**How to set the biaxial strain in the (100) plane so that Si2GeO6 (C222) reaches a chosen mean nearest-neighbour distance**

To find the biaxial strain in the (100) plane that brings the mean nearest-neighbour distance of Si2GeO6 (C222) to 1.636 Å (within 0.001 Å), I ran a series of MACE-MPA-0 calculations with MACE. You can't pick an arbitrary value here. Runs are possible only at 0, +1.2, +2.4 and +3.6 %.

I started at +2.4 %, which gives 1.644 Å.

At this point the result is too high. The physics helps here: stretching a crystal usually moves its atoms apart. So +1.2 % is the sensible next step, and it returns 1.640 Å.

Drawing a straight line through the last two points puts the target near 0.0 %. The closest setting I can use is 0 %, and it gives 1.636 Å.

That meets the target within the tolerance, and the search ends here.